To settle which biaxial strain in the (001) plane yields a density of 6.79 g/cm³ for CsHgF3 (cubic perovskite), within 0.01 g/cm³, a series of PET-MAD-S 1.6 calculations was run in UPET 0.3.1. Because runs can only be performed at -1, 0, +1 and +2 %, the question comes down to choosing among these settings.

Starting at 0 %, the calculation returns 6.72 g/cm³. So far the result is too low. Physics offers a guide here: stretching a crystal usually lowers its density. Following that hint, the next run uses -1 % and yields 6.79 g/cm³. The result of 6.79 g/cm³ at -1 % lies within the tolerance, so the search stops here.